Setting the linear thermal expansion coefficient at 300 K of LiCl (rock salt) through the pressure

Which pressure brings the linear thermal expansion coefficient at 300 K of LiCl (rock salt) to 22.53 ×10⁻⁶/K? We accept anything within 1.00 ×10⁻⁶/K. To find out, we run PET-OMAD-S in UPET. There are runs at 0, 2.5, 5 and 7.5 GPa. Those are the only settings we can use.

At 0 GPa, the first run gives 46.68 ×10⁻⁶/K. With the extreme setting yielding an excessive value in the first run, the remaining candidates all lie on a single side. The subsequent calculation at 2.5 GPa returns 24.82 ×10⁻⁶/K.

Still short of the target, though moving the right way. At 5 GPa we get 21.86 ×10⁻⁶/K. This meets the target 22.53 ×10⁻⁶/K within the tolerance. No more runs are needed.